Which strain along [1-100] under uniaxial stress gives GaIn3P4 (P3m1) a volume per atom of 24.266 Å³, within 0.020 Å³? To find out, we calculate the volume per atom with PBEsol in VASP at several settings. Only the settings -1, 0, +1 and +2 % are open to calculation, and no values in between can be tried.

We begin at -1 % and obtain 23.932 Å³. So far the value is too low. Physics gives a clear hint here: stretching a crystal usually gives it more volume. Following that hint, we move to +1 % and obtain 24.161 Å³. Drawing a straight line through the last two results, we expect the target at roughly +1.9 %. We run at +2 %, the closest available setting, and obtain 24.276 Å³. That is close enough to the target of 24.266 Å³, so we stop.